At which strain along [1-100] under uniaxial stress does the transverse strain of YGaIn2O6 (R3) reach -0.4 %, within 0.1 %? Calculations with PBE in the unnamed plane-wave code answer this. Calculations can be done for -2, -1, +1 and +2 % and for no other setting.

The search begins with a run at +2 %, which gives -0.7 %. The value so far is too low. We know that a crystal that is stretched in one direction usually shrinks across it. This points to +1 % as the next setting. It gives -0.4 %. This result meets the target. The search stops after two runs.